Finding the biaxial strain in the (001) plane that gives ZrMo2 (cubic Laves) the wanted density

Our question is this: which biaxial strain in the (001) plane brings the density of ZrMo2 (cubic Laves) to 8.48 g/cm³, to within 0.01 g/cm³? To find out, we run calculations with r2SCAN in the unnamed code. One practical point before we go on: calculations can be done only at -0.8, 0, +0.8 and +1.6 %.

For a start, we try 0 %, which gives 8.60 g/cm³. So far the value is too high. Here some physics helps: stretching a crystal usually lowers its density. Following that, we try +0.8 % and get 8.54 g/cm³. The linear estimate from the last two runs is about +1.60 %. The closest setting we can use is +1.6 %, which gives 8.48 g/cm³. This falls within the tolerance, so the search is finished.